# Which of the crystals that contain hafnium meets a target formation energy

Calculations with r2SCAN in VASP search 14 crystals that contain hafnium for a formation energy of -0.9986 eV/atom, within 0.1000 eV/atom, one candidate at a time. The table below collects the mean nearest-neighbour distance of every candidate, taken from earlier calculations.

```json
[
  {"candidate": "HfW2MoSi5", "structure": "Cm", "mean nearest-neighbour distance (Å)": 2.59},
  {"candidate": "ZrHf3O8", "structure": "P-42m", "mean nearest-neighbour distance (Å)": 2.05},
  {"candidate": "MgSc2HfO6", "structure": "Imm2", "mean nearest-neighbour distance (Å)": 2.01},
  {"candidate": "ZrHfO4", "structure": "P-42_1m", "mean nearest-neighbour distance (Å)": 2.08},
  {"candidate": "HfWN", "structure": "Cm", "mean nearest-neighbour distance (Å)": 2.12},
  {"candidate": "ZrHfTi2Si8", "structure": "Cm", "mean nearest-neighbour distance (Å)": 2.52},
  {"candidate": "HfMo2N3", "structure": "C2/m", "mean nearest-neighbour distance (Å)": 2.19},
  {"candidate": "Hf2NbIrO8", "structure": "Cmm2", "mean nearest-neighbour distance (Å)": 2.01},
  {"candidate": "Hf2TiVO8", "structure": "Pmm2", "mean nearest-neighbour distance (Å)": 1.96},
  {"candidate": "HfTiC2", "structure": "Cm", "mean nearest-neighbour distance (Å)": 2.21},
  {"candidate": "HfPbSb2S2", "structure": "P4mm", "mean nearest-neighbour distance (Å)": 2.70},
  {"candidate": "HfTiW2Si4", "structure": "Pm", "mean nearest-neighbour distance (Å)": 2.51},
  {"candidate": "Hf3Nb2S10", "structure": "I4/mmm", "mean nearest-neighbour distance (Å)": 2.65},
  {"candidate": "ZrHf2TiO8", "structure": "C2/m", "mean nearest-neighbour distance (Å)": 2.01}
]
```

Earlier results for crystals that contain hafnium show that those with a larger mean nearest-neighbour distance mostly have a higher formation energy, and this guides the choice of the next candidate. For the first candidate, HfW2MoSi5, the calculation gives -0.2139 eV/atom. That is too high, so the next candidate has a smaller mean nearest-neighbour distance: HfTiW2Si4, at 2.51 Å. It gives -0.3403 eV/atom. A straight line through the last two results puts the target at a mean nearest-neighbour distance of about 2.09 Å. Of the candidates left, ZrHfO4 comes nearest with 2.08 Å, and it gives -3.8157 eV/atom. The result falls short of the target. We turn to a crystal with a larger mean nearest-neighbour distance, HfTiC2 with 2.21 Å, and obtain -1.0622 eV/atom. This crystal fits the target of -0.9986 eV/atom, and the search concludes after four runs in total.